### Ba2LaTaO6 (C2/m): pressure required for a given minimum optical phonon frequency

This search determined the pressure at which the minimum optical phonon frequency of Ba2LaTaO6 (C2/m) equalled 53.5 cm⁻¹ within 0.7 cm⁻¹, using PET-MAD-S 1.6 in UPET 0.3.1. The runs were restricted to the following settings: 0, 2.5, 5 and 10 GPa.

A first calculation at 0 GPa yielded 50.9 cm⁻¹. At the outermost setting, the first run had returned a value below the target. The search continued on the one remaining side with 5 GPa, which gave 56.2 cm⁻¹. A straight line through the last two runs reached the target at about 2.5 GPa. The nearest available setting, 2.5 GPa, gave 53.1 cm⁻¹. This met the tolerance, and the search stopped after three runs.